Suppose we need a formation energy of -0.6155 eV/atom, within 0.0400 eV/atom, and have 10 crystals that contain germanium to choose from. Using PBE in the unnamed plane-wave code, we calculate the formation energy of one candidate after another. The table below lists the volume per atom of every candidate, taken from earlier calculations.

| candidate | structure | volume per atom (Å³) |
|---|---|---|
| SiGe3Sn2 | Cm | 27.04 |
| SrLaPd4Ge4 | Pmmn | 20.14 |
| Ge3Sn5 | Cm | 33.53 |
| Ni3PtGe4 | Pm | 14.55 |
| Ni7IrSi6Ge2 | Pm | 12.92 |
| SiGe3Sn3C | R3m | 23.92 |
| Si2Ge3Sn3 | Cm | 28.93 |
| Si2GeN4 | Cc | 10.36 |
| Si2GeN4 | I-42d | 10.36 |
| Si3GeSnC3 | Pm | 14.58 |

Earlier results for crystals that contain germanium show that those with a larger volume per atom mostly have a higher formation energy. We use this to guide the choice.

Starting with Si2Ge3Sn3, we get a formation energy of 0.1577 eV/atom.

Too high. We pick a crystal with a smaller volume per atom, Ni7IrSi6Ge2 (12.92 Å³), and get -0.4671 eV/atom.

To come down, we choose Si2GeN4 (Cc), whose volume per atom is smaller, at 10.36 Å³. Its result is -0.6107 eV/atom.

That matches -0.6155 eV/atom closely enough, and we have found our crystal.